To find which of 13 crystals of space group P-3m1 comes within 0.0400 Å of a mean nearest-neighbour distance of 1.9602 Å, I ran WC in SIESTA 5.4.2 for one candidate at a time.

The table gives the known mean atomic mass of each candidate.

```
candidate   mean atomic mass (u)
Ti4Sn2CN                      57
ZrSiO4                        31
CuPtSn2                      124
Na2PdC2                       35
NbMoN2                        54
Zn2Al3                        42
CaMg2N2                       23
MgNi2O3                       32
Hf3Nb2SiN6                    69
MgZn2N2                       37
Y3Mg2Tl                       87
HfSiO4                        45
TiSiO4                        23
```

The choice of candidates rests on earlier results for crystals of space group P-3m1: those with a higher mean atomic mass mostly have a larger mean nearest-neighbour distance.

The first candidate is NbMoN2, with a mean nearest-neighbour distance of 2.1848 Å.

Since the value is too high, the next choice is MgZn2N2, whose mean atomic mass is lower at 37 u. The result is 2.0896 Å.

Too high. I moved to a lower mean atomic mass with ZrSiO4 (31 u), which gives 1.7533 Å.

The value is too low, so a higher mean atomic mass is needed. Na2PdC2, at 35 u, gives 1.9655 Å.

This is the crystal I was looking for, so the search ends here.